The question is which of 11 crystals that contain platinum has a Young's modulus of 252.8 GPa, within 7.0 GPa. I calculated candidates one at a time using PET-OMat-S in UPET.

I collected the volume per atom of the candidates from earlier calculations in this table:

```
candidate            volume per atom (Å³)
FeNiPdPt (R3m)                      13.64
ZnAgPt2 (P4/mmm)                    15.58
MgIn3Pt2 (R3m)                      22.17
Al4NiPtIr2 (Pm)                     13.94
Co2NiPt5 (I4/mmm)                   14.06
NiPtSi (P6_3/mmc)                   12.83
Cu5Pt2 (R-3m)                       13.16
CoNi2Pt (P2/m)                      12.21
Co2Ni2Pt (R-3m)                     12.10
AlGaPt (R-3m)                       17.76
Ti4NiPt3Si4 (P-43m)                 16.43
```

Among crystals that contain platinum, a larger volume per atom has mostly gone with a lower Young's modulus in earlier results, so I let that guide which candidate to try. First candidate: Ti4NiPt3Si4, with 195.9 GPa. Since the result is below the target, I picked Al4NiPtIr2, with a smaller volume per atom of 13.94 Å³. Its result is 200.0 GPa. To bring the value up I chose CoNi2Pt, with a smaller volume per atom (12.21 Å³). It gives 254.7 GPa. This crystal fits the target within the tolerance, and I stopped the search after three runs.